Calculations at the vdW-DF-cx level with SIESTA 5.4.2 were used to find the biaxial strain in the (0001) plane for which the mean nearest-neighbour distance of ZnSiN2 (P3m1) equals 1.7847 Å to within 0.0008 Å. No runs are possible at settings other than -0.75, 0, +0.75 and +1.5 %.

At +0.75 %, a value of 1.7956 Å was obtained.
The value obtained so far was too high. Since stretching a crystal usually moves its atoms apart, the search moved to -0.75 %, which gave 1.7852 Å.
This result agrees with the target within the tolerance, so that no further runs were required.